The mean nearest-neighbour distance of Li2S (P6_3/mmc) as a function of thickness of a film with (11-20) faces

At what thickness of a film with (11-20) faces would the mean nearest-neighbour distance of Li2S (P6_3/mmc) reach 2.3051 Å, within 0.0002 Å? Calculations with PET-OMat-S in UPET were used to find out. Only a fixed set of settings was available for the simulations: 3.9, 5.8, 7.8 and 9.7 Å.

Starting at 5.8 Å, the calculation returned 2.3063 Å. The value was above the target, but one run gave no direction, so the next was made at 7.8 Å, giving 2.3056 Å. Since the last step had not gone far enough, a run at 9.7 Å followed. It gave 2.3050 Å. This result fell within the tolerance, so no further runs were needed. In all, the search took three runs.